One candidate at a time, the minimum direct gap is calculated with GFN1-xTB in tblite until one of 10 crystals that contain silicon gives 2.6 eV within 0.1 eV.

Known in advance for all candidates: the mean atomic mass.

<table>
<tr><th>candidate</th><th>structure</th><th>mean atomic mass (u)</th></tr>
<tr><td>Si9Ge3N16</td><td>P1</td><td>24.81</td></tr>
<tr><td>Si7Ge8Sn</td><td>Cm</td><td>56.02</td></tr>
<tr><td>Si2Ge</td><td>I-4m2</td><td>42.93</td></tr>
<tr><td>SiC</td><td>Imm2</td><td>20.05</td></tr>
<tr><td>HfSi5N8</td><td>I-4</td><td>30.78</td></tr>
<tr><td>Si4Ge5Pb</td><td>I-4m2</td><td>68.27</td></tr>
<tr><td>HfSi4GeN8</td><td>F-43m</td><td>33.97</td></tr>
<tr><td>ZrSi2N4</td><td>P2_1/m</td><td>29.06</td></tr>
<tr><td>Si4GeC5</td><td>Cm</td><td>24.50</td></tr>
<tr><td>Si2Ge</td><td>C2/c</td><td>42.93</td></tr>
</table>

Earlier results for crystals that contain silicon show that a higher mean atomic mass mostly goes with a smaller minimum direct gap. This guides the choice of the next candidate. The first candidate, Si4Ge5Pb, gives 0.3 eV. A lower mean atomic mass should raise the result. Candidate HfSi4GeN8 (33.97 u) gives 1.8 eV. Since the value is below the target, Si4GeC5 follows, with its lower mean atomic mass of 24.50 u. It gives 2.6 eV. This crystal meets the target within tolerance, found after three runs. End of search.